**The Young's modulus we want: a search through crystals that contain aluminium**

The question is which of 12 crystals that contain aluminium has a Young's modulus of 314.2 GPa, within 8.0 GPa. I calculate the Young's modulus with PBEsol in VASP 6.6.1, one candidate at a time. Earlier calculations give the formation energy for each candidate, listed below.

| candidate | formation energy (eV/atom) |
|---|---|
| Al4GaAs3P2 (I-4m2) | -0.447 |
| AlGa2PN2 (I-4m2) | -0.635 |
| ScAl2GaN4 (I-4) | -1.277 |
| Al4P3N (P-43m) | -0.637 |
| Nb6AlIr (Pm-3) | -0.340 |
| Al2Ni (P-3m1) | -0.314 |
| TiAl3N4 (Pm-3m) | -1.398 |
| BaTaAlPbO6 (F-43m) | -2.716 |
| Al2Ga2SbAs3 (Fmm2) | -0.288 |
| Al3RhRu2 (P-3m1) | -0.813 |
| AlCuPt2 (P3m1) | -0.326 |
| Al2CO (I-42d) | -1.275 |

Among crystals that contain aluminium, a higher formation energy mostly goes with a lower Young's modulus, according to earlier results. That guides which candidate I try. For TiAl3N4, the first candidate, the Young's modulus comes out at 489.0 GPa. The value is too high. Next is Al2Ga2SbAs3, with a higher formation energy of -0.288 eV/atom, and it gives 94.8 GPa. A straight line through the last two results puts the target at a formation energy of about -0.906 eV/atom. Of the crystals left, Al3RhRu2 comes nearest (-0.813 eV/atom), and it gives 308.9 GPa. This lies within the tolerance, so the search ends with this crystal after three runs.